For CaZn2P2 (P-3m1), the biaxial strain in the (0001) plane is varied until the minimum direct gap reaches 1.325 eV within 0.030 eV. Each run is a PBEsol calculation in VASP. Results are available for -2, -1, 0, +1 and +2 %, and nowhere in between.

The search opens with a run at 0 %, which gives 1.019 eV. At this point the value is too low. To find out which way to go, a run at -2 % is added, and it gives 1.313 eV. Since this lies within the tolerance of the target, no further runs are needed.